This section looks for the share of Sb replaced by P at which the lattice parameter a of YSb (rock salt) comes to 6.0022 Å (to within 0.0300 Å). The calculations use PET-OMAD-S in UPET 0.3.1. The choice of settings is limited to 0, 25, 50, 75 and 100 %, and no further values can be calculated.

We begin at 75 %, which gives 5.7522 Å. That is too low, and one run does not show which way to go, so a second run is made at 50 %. It gives 5.8855 Å. A straight line through the last two runs reaches the target at about 28 %. The nearest available setting is 25 %, which gives 6.0009 Å. The result falls within the tolerance, so no further runs are needed. In all, three runs were made.